### Selecting from crystals that contain gallium by longitudinal speed of sound

The search covers 13 crystals that contain gallium and seeks a longitudinal speed of sound of 5.99 km/s, within 0.09 km/s, using PET-MAD-S 1.6 in UPET for one candidate after another. Earlier calculations give the mean nearest-neighbour distance of each candidate, as the following table lists.

| candidate | structure | mean nearest-neighbour distance (Å) |
|---|---|---|
| Ga2InAs3 | I-4m2 | 2.498 |
| Ga3Pd4Si | R3 | 2.518 |
| Sc3AlGa3N7 | Cm | 2.082 |
| AlGaIn4Sb6 | P3m1 | 2.744 |
| Ga3In4As7 | C2 | 2.521 |
| Ga3As2P | Imm2 | 2.395 |
| GaP | wurtzite | 2.358 |
| Al2Ga3InSb6 | Cm | 2.672 |
| Al3Ga2InSb4P2 | C2 | 2.549 |
| AlGaAu | half-Heusler | 2.620 |
| Al2GaIn2Sb3As2 | Pm | 2.599 |
| Ga2In2SbP3 | Pm | 2.462 |
| Ga3In2Sb5 | R3m | 2.700 |

Earlier results for crystals that contain gallium show that those with a larger mean nearest-neighbour distance mostly have a lower longitudinal speed of sound. This guides the choice of candidates.

Starting with Al2GaIn2Sb3As2, the search obtains 4.21 km/s. Too low. A candidate with a smaller mean nearest-neighbour distance follows, namely GaP at 2.358 Å, and yields 5.96 km/s. This crystal is the one the search looks for, so the search stops here.